### Setting the maximum zone-centre vibration frequency of Bi (R-3m) with the share of Bi replaced by Sb: a worked example

Which share of Bi replaced by Sb gives Bi (R-3m) a maximum zone-centre vibration frequency of 132 cm⁻¹? We accept any result within 4 cm⁻¹. To find out, we run PBEsol calculations in the unnamed plane-wave code. Keep in mind that only a few settings are available. They are 0, 12.5, 50, 87.5 and 100 %.

Our starting point is 50 %. There the calculation gives 122 cm⁻¹. This value is too low. One run does not tell us which way to go. So we make a second run at 0 %, which gives 101 cm⁻¹. From the last two runs, a linear estimate gives about 74 %. The nearest available setting is 87.5 %. It yields 143 cm⁻¹. Between 50 % and 87.5 % there are no more settings to try. The target of 132 cm⁻¹ sits between their two results. Both results fall outside the tolerance. We report 50 % as the closest, with 122 cm⁻¹. A straight line through both results meets the target near 68 %.

For reference, the following table collects all the runs in the order we made them.

```
share replaced (%)  max. vibration at Γ (cm⁻¹)
50                                         122
0                                          101
87.5                                       143
```